Goal: find, among 14 crystals of three elements, a crystal whose band gap is 5.2 eV within 0.2 eV. Calculations use HSE06 in VASP 6.6.1, one candidate at a time. Before these calculations, all crystal structures had been relaxed with PBEsol.

Known mean atomic mass for all candidates:

| candidate | mean atomic mass (u) |
|---|---|
| ZrPtGe (half-Heusler) | 120 |
| YCuO3 (cubic perovskite) | 40 |
| Cd2HgSe3 (I-4m2) | 110 |
| Au2BrCl (P3m1) | 127 |
| TiNiGe (half-Heusler) | 60 |
| Si2GeN4 (Pm) | 26 |
| MgCdSe2 (P3m1) | 74 |
| KNiF3 (cubic perovskite) | 31 |
| YSc5N6 (P2/m) | 33 |
| Sc3AlO6 (R3) | 26 |
| MgCd2Se3 (I-4m2) | 81 |
| Y2MgS4 (spinel) | 47 |
| BaAuAs (P6_3/mmc) | 136 |
| Al4InSb5 (R3m) | 83 |

Earlier results for crystals of three elements show that those with a higher mean atomic mass mostly have a smaller band gap. This guides the choice among the candidates.

The search starts with MgCdSe2, whose band gap comes out at 2.4 eV. Since this falls short, a candidate with a lower mean atomic mass is chosen: Si2GeN4 (26 u), which returns 5.2 eV. This is the crystal we were looking for, so the search stops here.